At what share of Te replaced by Se does the lattice parameter c of Bi2Sb2Te3S3 (Cm) come to 8.732 Å, within 0.020 Å? Calculations with LDA in CP2K will settle this. The calculations are limited to a fixed set of settings, namely 0, 33.3, 66.7 and 100 %, and no values in between are available.

The first run, at 0 %, gives 9.045 Å. With the first run at one end of the range and its value too high, there is only one direction left to search. 66.7 % comes next and yields 8.846 Å. The step helped but fell short, so we push on to 100 %, which yields 8.732 Å. The result is close enough to the target of 8.732 Å, and no further runs are needed.

In order of execution, the runs discussed so far are summarised below.

```
share replaced (%)  c (Å)
0                   9.045
66.7                8.846
100                 8.732
```